**Finding the biaxial strain in its plane at which WMoS4 (single layer) reaches a target mean nearest-neighbour distance**

For WMoS4 (single layer), the biaxial strain in its plane giving a mean nearest-neighbour distance of 2.400 Å within 0.001 Å is located with PET-OMAD-S calculations in UPET 0.3.1. Calculations are available only at -1, 0, +1 and +2 %.

At 0 %, the first run yields 2.393 Å.

As stretching a crystal usually moves its atoms apart and the result so far is too low, the search moves to +1 %, giving 2.400 Å. The target of 2.400 Å is thus met within tolerance, after two runs.